The task is to find one of 12 point defects in crystals that contain hafnium whose gap between filled and empty levels is 1.4 eV, within 0.1 eV. The gap between filled and empty levels is obtained from calculations with r2SCAN+D3(BJ)-ATM in the unnamed plane-wave code, made for a single candidate at a time. The distance to the site's neighbours of each candidate is already known from earlier calculations and is listed in the following table.

```
candidate    crystal structure                      defect  mean distance to neighbours (Å)
Hf2Te3S3                     –               25% Zr, sheet                           2.6078
ZrHf3Se3S5                  Cm   V-doped, cell of 24 atoms                           2.4895
HfW2O8                   P-3m1  Mo-doped, cell of 33 atoms                           1.7642
HfNb3O6                    R-3  La-doped, cell of 40 atoms                           2.3389
HfPtSi                    Pnma                    12.5% Au                           2.5430
HfTi2Pt4Sb4              I-42m  Zr-doped, cell of 44 atoms                           2.7041
Zr3Hf3N4O6                  Cm   C-doped, cell of 32 atoms                           2.1830
ZrHf2S6                  P-3m1  Cl-doped, cell of 36 atoms                           2.6763
HfS2                 CdI2 type                      25% Cl                           2.6281
HfTi3O8                   Immm  Sn-doped, cell of 36 atoms                           2.0504
HfSnS4                   P-3m1                      25% Al                           2.4527
HfO2                  P4_2/nmc   V-doped, cell of 48 atoms                           1.8261
```

Earlier results for point defects in crystals that contain hafnium show that those with a larger distance to the site's neighbours mostly have a smaller gap between filled and empty levels. This guides the choice among the candidates.

We begin with La-doped HfNb3O6, for which the calculation gives 0.2 eV.

Since the result falls short of the target, we turn to a smaller distance to the site's neighbours and take Sn-doped HfTi3O8, with 2.0504 Å, which gives 2.4 eV.

Taking the last two results as lying on a straight line, one expects the target near a distance to the site's neighbours of 2.1815 Å. We therefore calculate C-doped Zr3Hf3N4O6, whose distance to the site's neighbours of 2.1830 Å is the closest left, and obtain 0.6 eV.

With the value of 0.6 eV for C-doped Zr3Hf3N4O6 as the nearest result, the search has reached its end. What has been computed so far, read together with the rule that shaped the search, requires a distance to the site's neighbours between 2.0504 Å and 2.1830 Å. Among the candidates still untried, none has a distance to the site's neighbours in that range.